The task here is to find the pressure at which the lattice parameter c of NbBi2O6 (Pbca) comes to 15.12 Å, within 0.07 Å. We answer it by calculation with PBEsol in the unnamed plane-wave code. Only a discrete set of settings can be examined here, namely 0, 5, 10 and 20 GPa.

The search starts at 0 GPa, where the calculation gives 16.63 Å. The value so far is too high. Since pressure usually shortens the lattice parameters, the next setting lies on the side that corrects this, and it is 5 GPa. It gives 16.06 Å. The last two runs, joined by a straight line, point to roughly 13.2 GPa. At 10 GPa, the nearest available setting, the result is 15.63 Å. A straight line through the last two runs reaches the target at about 15.9 GPa. The nearest setting available is 20 GPa, which gives 15.13 Å. That is within the tolerance. The answer is 20 GPa, with a value of 15.13 Å, found after four runs.